Using MEAM in LAMMPS 22 Jul 2025, we will calculate the transverse speed of sound of 11 crystals of space group R-3m one by one until we find one at 1.976 km/s, allowing a deviation of 0.050 km/s. To guide the choice, the table below gives the known mean atomic mass for every candidate.

```
candidate   mean atomic mass (u)
MnFeCo3Ni3                  58.0
Cu3Pt2                     116.2
Li                           6.9
Mn2Fe3Co3                   56.8
AlPt                       111.0
FePd                        81.1
CrCo3                       57.2
Fe2CoNi2                    57.6
MgAl                        25.6
ZrAg                        99.5
Cu4Pt                       89.9
```

For crystals of space group R-3m, earlier results show a common pattern: when the mean atomic mass is higher, the transverse speed of sound is mostly lower. Let's use that to pick candidates. Starting with Cu4Pt, the calculation yields 2.103 km/s. Because the result is too high, we choose ZrAg, whose mean atomic mass of 99.5 u is higher. Its result is 2.041 km/s. From the last two results, a linear estimate points to a mean atomic mass of roughly 109.6 u. We try AlPt, whose mean atomic mass of 111.0 u is nearest, and obtain 1.930 km/s. That value is close enough to the target of 1.976 km/s, and this crystal is the one the search was after. It took three runs.